### Setting the pressure to obtain a target lattice parameter c for SiO2 (P3_221)

In this exercise we ask at which pressure the lattice parameter c of SiO2 (P3_221) reaches 5.1984 Å, within 0.0100 Å. We answer the question with r2SCAN calculations in the unnamed plane-wave code. For this task, the runs have been set up at 0, 4, 8 and 12 GPa and at no other settings.

We begin with a run at 0 GPa, which gives 5.4163 Å. Our current result is too high, and we know that pressure usually shortens the lattice parameters. This tells us which side of the range to search, and the next run, with 8 GPa, gives 5.2391 Å. Since the last step helped but fell short, we take a further step to 12 GPa. The result is 5.1952 Å. This lies within the tolerance of the target, so the search ends here.